## Which shear strain between [001] and [110] brings the minimum direct gap of Li4Br3Cl (Pm-3m) to a set value?

At which shear strain between [001] and [110] does the minimum direct gap of Li4Br3Cl (Pm-3m) reach 5.123 eV, within 0.007 eV? You answer this with PBE calculations in CP2K. You can run the calculation only at 0, +1.12, +2.25 and +3.38 %.

At 0 %, the first calculation yields 5.137 eV. The first value is too high, and the setting behind it already lies at the edge of the range. The remaining candidates all lie on one side, and +1.12 % comes next. It yields 5.102 eV. The target of 5.123 eV lies between the results for 0 % and +1.12 %, which are neighbours among the available settings. Neither result falls within the tolerance, so the search ends without a match. The closest is 0 % with 5.137 eV, and linear interpolation puts the target at about +0.4 %.